Finding the biaxial strain in the (001) plane at which the Fermi velocity of AgMo (Cmmm) is 5.647 ×10⁵ m/s, within 0.010 ×10⁵ m/s, took several LDA calculations in FLEUR MaX-R8.1, which I describe below. The crystal structures themselves had been relaxed beforehand with PBEsol. Runs are possible only at -1.6, -0.8, 0, +0.8 and +1.6 %, so that is the set of settings to choose from.

To begin with I tried 0 %, which gave 5.613 ×10⁵ m/s. The value was too low. A single run says nothing about the direction, so the second run went to +0.8 %, where the result was 5.551 ×10⁵ m/s. Drawing a straight line through the last two results puts the target at roughly −0.44 %. The closest setting I could use was −0.8 %, and there the result was 5.683 ×10⁵ m/s. The search ended without a match. The target of 5.647 ×10⁵ m/s lies between the results for the neighbouring settings −0.8 % and 0 %, but neither comes within the tolerance. 0 % is the closer one, giving 5.613 ×10⁵ m/s. Interpolating linearly between the two, the target would be reached at about −0.39 %.